This workflow searches 8 crystals that contain magnesium for a band gap of 12.3 eV, accepting results within 0.1 eV. Each candidate is calculated in turn with LC-ωPBE in VASP 6.6.1. The crystal structures were relaxed beforehand with r2SCAN.

The table below gives the known mean atomic mass of every candidate.

| candidate | mean atomic mass (u) |
|---|---|
| BaMg3O4 (Pm-3m) | 34 |
| Ba3MgO4 (Pm-3m) | 63 |
| SrMgTi2O6 (Fm-3m) | 30 |
| MgGa2Se4 (I-42m) | 69 |
| MgAl2Se4 (I-42m) | 56 |
| Mg2TeS (R-3m) | 52 |
| MgO (rock salt) | 20 |
| BaMgO2 (P4/mmm) | 48 |

The search draws on a trend seen in earlier results for crystals that contain magnesium, where a higher mean atomic mass mostly comes with a smaller band gap.

The first candidate is BaMgO2, with a calculated band gap of 6.5 eV. As the value falls short of the target, a crystal with a lower mean atomic mass is chosen next. This is MgO, at 20 u, and the result is 12.3 eV. That matches the target within the tolerance, and the search stops.